The target was a volume per atom of 25.063 Å³, within 0.020 Å³, for SnSeS (P2/m), to be reached by choosing the strain along [001] under uniaxial stress. The calculations were done with r2SCAN+D3(BJ)-ATM in the unnamed plane-wave code. Runs were possible only at 0, +1, +2 and +3 %.

The first calculation was done at 0 % and gave 24.950 Å³.

At this point the result was too low. It is known that stretching a crystal usually gives it more volume, so the search moved to +1 %. This gave 25.060 Å³.

That value was close enough to 25.063 Å³, and the search stopped there, having taken two runs.